# Search over biaxial strain in the (100) plane for a chosen minimum direct gap in SiO2 (I-42d)

The minimum direct gap of SiO2 (I-42d) is to be brought to 10.37 eV, within 0.01 eV, by adjusting the biaxial strain in the (100) plane. Each setting is calculated with GLLB-SC using GPAW 26.7.0. The structures used had previously been relaxed with HSE06. Calculations are available only at the following settings: -1.2, 0, +1.2 and +2.4 %.

A first calculation at 0 % gives 10.30 eV. This is too low, and one run does not show which way to move, so a second run is made at +2.4 %. It gives 10.08 eV. Drawing a straight line through the last two results gives about -0.8 % for the target. The run is made at -1.2 %, the nearest available setting, and yields 10.37 eV. That is close enough to 10.37 eV, and no further runs are made. In total three runs were needed.